Target formation energy -0.37 eV/atom, tolerance 0.03 eV/atom, among 16 crystals that contain sulfur. Calculations one candidate at a time, PBE+D3(BJ) in GPAW.

Known volume per atom per candidate, taken from previous calculations:

| candidate | structure | volume per atom (Å³) |
|---|---|---|
| AlPSe2S2 | P-4 | 24.8 |
| Sb2SeSI2 | Pmc2_1 | 29.8 |
| Bi4Te4SeS | C2/m | 31.0 |
| ZrW3Se4S4 | P3m1 | 19.5 |
| GaInS2 | Pm | 23.7 |
| VW3Se6S2 | P3m1 | 19.0 |
| VMoS4 | P-6m2 | 16.9 |
| GaTlSeS | P3m1 | 25.8 |
| WMoSeS3 | P3m1 | 17.9 |
| PtMo3S8 | P-6m2 | 17.5 |
| WS3 | P4/nmm | 28.4 |
| Sb6Te4Se3S2 | Cm | 27.8 |
| SnS2 | Fd-3m | 23.0 |
| GaTlSeS | R3m | 25.5 |
| W2Mo2Te5S3 | Pm | 21.9 |
| NbW2MoS8 | P-6m2 | 17.6 |

Among crystals that contain sulfur, those with a larger volume per atom have mostly had a higher formation energy in earlier results. The choice follows this trend.

First candidate: GaInS2, with a formation energy of -0.66 eV/atom.

Since the value is below the target, Sb6Te4Se3S2 follows, with its larger volume per atom of 27.8 Å³. It gives -0.21 eV/atom.

A linear estimate through the last two points gives a volume per atom of about 26.3 Å³. Candidate GaTlSeS (P3m1) (25.8 Å³) is nearest and gives -0.37 eV/atom.

This crystal meets the target within tolerance, found after three runs. End of search.